Transverse speed of sound across crystals that contain palladium

Among 13 crystals that contain palladium, I searched for one with a transverse speed of sound of 1.40 km/s, within 0.05 km/s. The calculations used SevenNet-0 in SevenNet 0.13.0, one candidate per run.

Here is the mean nearest-neighbour distance of each candidate, taken from earlier calculations.

| candidate | structure | mean nearest-neighbour distance (Å) |
|---|---|---|
| Fe2PdPt | C2/m | 2.58 |
| MnNi5PdPt | Pmmm | 2.51 |
| In2CuAg4Pd | Pmm2 | 2.85 |
| CoNi3Pd4 | R-3m | 2.64 |
| MgPdTe4 | P2_1/c | 2.79 |
| FeCoPd4 | Cm | 2.59 |
| PdPtTe2 | P-3m1 | 2.81 |
| BaPdS2 | Imma | 2.62 |
| Cs2NiPd2Se4 | Fmmm | 2.70 |
| LiCuPd | Imma | 2.60 |
| FePd3 | Cu3Au type | 2.76 |
| Sr3CaIn2Pd4 | P1 | 2.92 |
| MgPd2Pt5 | I4/mmm | 2.79 |

Earlier results for crystals that contain palladium show that those with a larger mean nearest-neighbour distance mostly have a lower transverse speed of sound. I used that to choose among the candidates.

I started with PdPtTe2, which gives 0.90 km/s. The value is too low. Next came Cs2NiPd2Se4, with a smaller mean nearest-neighbour distance of 2.70 Å. That gives 1.07 km/s. From the last two runs, a linear estimate gives a mean nearest-neighbour distance of roughly 2.49 Å. MnNi5PdPt has 2.51 Å, the nearest of those left. The result is 2.31 km/s. The last two results, on a straight line, reach the target at a mean nearest-neighbour distance near 2.65 Å. Among the candidates left, CoNi3Pd4 is nearest with 2.64 Å. It comes out at 2.25 km/s. The short answer is that the search found nothing. In total it took four runs. Based on what we computed and on the search rule, the mean nearest-neighbour distance we need lies between 2.64 Å and 2.70 Å. I went through the candidates we had not tried yet. None of them has a mean nearest-neighbour distance in that range. The best we got was 1.07 km/s, for Cs2NiPd2Se4.